**Finding the biaxial strain in the (10-10) plane that gives Sc2GaInO6 (R3) its desired density**

At which biaxial strain in the (10-10) plane does the density of Sc2GaInO6 (R3) reach 5.292 g/cm³, within 0.007 g/cm³? Calculations with MACE-MPA-0 in MACE are used to answer this question. Within this study, a crystal can be computed at -2.25, -1.5, -0.75 and 0 % only.

At 0 %, the starting point, the calculation returns 5.208 g/cm³. It is well established that stretching a crystal usually lowers its density. As the current result was too low, the setting -0.75 % was the sensible next choice, and it returned 5.252 g/cm³.

On a linear estimate from the last two runs, the target lies near -1.43 %. The nearest setting on offer is -1.5 %, with a result of 5.296 g/cm³. That is close enough to the target of 5.292 g/cm³, so the search stops after three runs.